At which strain along [001] under uniaxial stress does the volume per atom of CoNi3B2 (Fmm2) come to 8.639 Å³, to within 0.010 Å³? This is answered here by PET-OMat-S calculations using UPET. Calculations are available only at the settings -3, -1.5, 0, +1.5 and +3 %.

Starting at 0 %, the calculation yields 8.687 Å³. Because stretching a crystal usually gives it more volume, a value that is too high indicates on which side the search should continue. Accordingly, -1.5 % is tried next, and 8.637 Å³ is obtained.

The tolerance is met, and no further runs are needed. In all, two runs were made. Interpolating between the runs, a value of exactly 8.639 Å³ is expected at about -1.44 %.